Among 12 sheets that contain sulfur, the aim is to find a crystal with a density of states near the Fermi level of 0.47 states/eV per atom, within 0.02 states/eV per atom. Each candidate is calculated in turn, using LDA in CP2K.

For each candidate, the mean nearest-neighbour distance is known from previous calculations. The values are as follows.

| candidate | form | mean nearest-neighbour distance (Å) |
|---|---|---|
| CdSiS3 | single layer | 2.40 |
| TiS2 | 4 layers | 2.38 |
| MnS2 | single layer | 2.28 |
| GeSb2S4 | turned 180°, S over Sb | 2.63 |
| VSnS4 | single layer | 2.38 |
| Ti3Se4S2 | single layer | 2.43 |
| MnSiS3 | single layer | 2.28 |
| VS2 | 2 layers | 2.31 |
| MoSO | 2 layers | 2.23 |
| V3Se4S2 | single layer | 2.36 |
| SiSnTe2S2 | 3 layers | 2.49 |
| Cr3S4 | single layer | 2.33 |

For sheets that contain sulfur, a larger mean nearest-neighbour distance has mostly been found together with a lower density of states near the Fermi level in earlier results. The search uses this to decide which candidate to calculate next. For MnSiS3, the first crystal calculated, the density of states near the Fermi level is 0.42 states/eV per atom. With the last result too low, MoSO is chosen next for its smaller mean nearest-neighbour distance of 2.23 Å. Its calculation gives 0.47 states/eV per atom. The result matches the target of 0.47 states/eV per atom within the tolerance, so the search stops with this crystal.